Which biaxial strain in the (001) plane puts the density of La3TiAl2O9 (Cmmm) where I want it

Question for this entry: at which biaxial strain in the (001) plane does the density of La3TiAl2O9 (Cmmm) come to 6.413 g/cm³ (within 0.009 g/cm³)? I answer it with r2SCAN runs in VASP 6.6.1. Runs are possible at -0.8, 0, +0.8 and +1.6 % and at no other setting.

Starting at +1.6 %, I get 6.353 g/cm³. Result is too low. From physics, stretching a crystal usually lowers its density. Next I ran +0.8 %, and it gave 6.415 g/cm³. Close enough to 6.413 g/cm³. Search done.